# Search among crystals of space group R3m that contain phosphorus for a specified value of the bulk modulus

A bulk modulus of 68.71 GPa, within 1.00 GPa, is sought among 9 crystals of space group R3m that contain phosphorus. For this purpose, the candidates are calculated individually with UPET 0.3.1 at the PET-MAD-S 1.6+D3(BJ) level. Values of formation energy from earlier calculations are given below for all candidates.

```
candidate   formation energy (eV/atom)
AgBiPCl                         -0.308
In5As3P2                        -0.360
Al3GaAs3P                       -0.583
Ga5AsP4                         -0.498
Al8As5P3                        -0.635
Al5AsP4                         -0.689
In2SbP                          -0.227
Ga3In2As4P                      -0.396
AlGaSbP                         -0.363
```

In earlier results for crystals of space group R3m that contain phosphorus, the formation energy and the bulk modulus mostly change in opposite directions. This relation, limited to crystals of space group R3m that contain phosphorus, served as a guide in the search.

The search is started with In2SbP, which gives 53.80 GPa. With the result below the target, Ga3In2As4P is selected next for its lower formation energy of -0.396 eV/atom. This yields 63.16 GPa. The straight line through the latest two results reaches the target near a formation energy of -0.496 eV/atom. Ga5AsP4, whose formation energy of -0.498 eV/atom is the closest of the remaining candidates, is calculated next and gives 77.79 GPa. A formation energy between -0.498 eV/atom and -0.396 eV/atom is indicated by the search rule together with the results obtained so far. Since no untried candidate has a formation energy within these bounds, no further calculations were carried out. The closest result, 63.16 GPa, was obtained for Ga3In2As4P.